Among 15 crystals of space group R3m, I looked for one with a maximum zone-centre phonon frequency without LO shift of 532.4 cm⁻¹ to within 20.0 cm⁻¹, running PET-MAD-S 1.6 in UPET on one candidate after the other. For each candidate, the volume per atom from earlier calculations is as follows.

| candidate | volume per atom (Å³) |
|---|---|
| In2CS | 20.904 |
| CdRuP2 | 20.642 |
| WMoC | 12.264 |
| CdSnS2 | 29.310 |
| ScAl2GaN4 | 9.293 |
| MgRuP2 | 20.404 |
| Mg3PbTe2Se2 | 25.510 |
| Mg2AsF | 18.383 |
| Ga2SbP | 24.428 |
| In5As2P3 | 26.772 |
| BaTiO3 | 13.036 |
| LiSbS2 | 24.947 |
| In2SbAs | 31.595 |
| AlBN2 | 8.165 |
| TiWCO | 10.686 |

Among crystals of space group R3m, a larger volume per atom has mostly gone with a lower maximum zone-centre phonon frequency without LO shift in earlier results, so the next candidate is chosen accordingly.

1. I started with Ga2SbP and got a maximum zone-centre phonon frequency without LO shift of 344.4 cm⁻¹.
2. Too low. The next candidate is Mg2AsF, whose volume per atom is smaller at 18.383 Å³, and it gives 416.2 cm⁻¹.
3. From the last two results, the linear estimate is a volume per atom of about 8.600 Å³. Among those left, AlBN2 is nearest with 8.165 Å³. It gives 1048.0 cm⁻¹.
4. That is too high, so the next pick has a larger volume per atom: BaTiO3, with 13.036 Å³. It gives 524.0 cm⁻¹.

That matches the target within the tolerance, so the search stops with this crystal.